The density of WO3 (ReO3 type) depends on the biaxial strain in the (110) plane. We look for the biaxial strain in the (110) plane that gives 6.52 g/cm³, within 0.01 g/cm³. For this we run CHGNet 0.3.0 calculations in the chgnet package. Settings in between cannot be run. The allowed settings are -1, 0, +1 and +2 %.

The first setting tried is 0 %. It yields 6.67 g/cm³. Our value is too high. It is known that stretching a crystal usually lowers its density. This points to +1 % as the next setting. With +1 %, the value is 6.59 g/cm³. A linear estimate from the last two runs points to about +1.9 %. We take the nearest setting, +2 %. The result is 6.52 g/cm³. This value is close enough to the target. No further runs are needed.